### Solving for biaxial strain in the (100) plane: the volume per atom of FeSe2 (Pnnm)

We look for the biaxial strain in the (100) plane that brings the volume per atom of FeSe2 (Pnnm) to 16.05 Å³ within 0.05 Å³, using PBEsol in VASP. Runs are possible at -2.4, -1.2, 0, +1.2 and +2.4 %, and at no other setting.

We start at 0 % and obtain 15.91 Å³.

We know that stretching a crystal usually gives it more volume. With the current value too low, this points to +2.4 %, which yields 16.44 Å³.

Between 0 % and +2.4 % the value crosses the target, so we pick +1.2 %. The result is 16.18 Å³.

We find no setting that satisfies the tolerance. The target 16.05 Å³ falls between the results of the adjacent settings 0 % and +1.2 %. The nearer one is +1.2 %, at 16.18 Å³, and a straight line through both results crosses the target at about +0.6 %.